Among 11 crystals that contain nickel, a crystal is sought whose density is 4.97 g/cm³, within 0.20 g/cm³. Each candidate is calculated in turn with r2SCAN+rVV10, using the unnamed code. The following table lists the mean atomic mass of each candidate, which is already known.

\begin{tabular}{lrr}
\hline
candidate & structure & mean atomic mass (u) \\
\hline
Sr2NiCuSb2 & P-6m2 & 90.2 \\
InNi & CsCl type & 86.8 \\
MgGa3Ni4 & R-3m & 58.5 \\
CrNi4 & I4/m & 57.4 \\
Al3CoNi2 & P-3m1 & 42.9 \\
Co2NiSi6 & P-3m1 & 38.3 \\
Al2NiRu & Heusler & 53.4 \\
Ni4W & I4/m & 83.7 \\
NiSbS3 & C2/m & 55.3 \\
In3Ni2 & P-3m1 & 92.4 \\
GaNi5P & P4/mmm & 56.3 \\
\hline
\end{tabular}

Previous calculations on crystals that contain nickel show a tendency for the density to be higher when the mean atomic mass is higher, and this informs the selection. First, CrNi4 is calculated, giving 9.17 g/cm³. Since the result is too high, Al3CoNi2 is chosen next for its lower mean atomic mass of 42.9 u. The result is 6.17 g/cm³. The value lies above the target. The next candidate has a lower mean atomic mass: Co2NiSi6, at 38.3 u, which gives 5.08 g/cm³. This lies within the tolerance of the target, and the crystal is the one looked for. The search ends after three runs.